Using rigid-ion Morse in LAMMPS 22 Jul 2025, I searched for the biaxial strain in the (111) plane at which Sr7CaTi8O24 (Pm-3m) has a density of 4.902 g/cm³, to within 0.007 g/cm³. The available runs cover -1, -0.5, 0, +0.5 and +1 % and nothing in between.

Starting at 0 %, I obtain 4.918 g/cm³.

At this point the value was too high, and it is known that stretching a crystal usually lowers its density. Following that, I tried +1 %, which gave 4.846 g/cm³.

The target lies between the results at 0 % and +1 %, so I run +0.5 %, between them. It gives 4.882 g/cm³.

No available setting hits the target of 4.902 g/cm³ within the tolerance. It lies between the results of 0 % and +0.5 %, which are next to each other. Of these two, 0 % comes closest, giving 4.918 g/cm³. By a straight line between them, the target would be reached at about +0.22 %.

I list the runs below in the same order as I carried them out.

```
strain (%)  density (g/cm³)
0                     4.918
1                     4.846
0.5                   4.882
```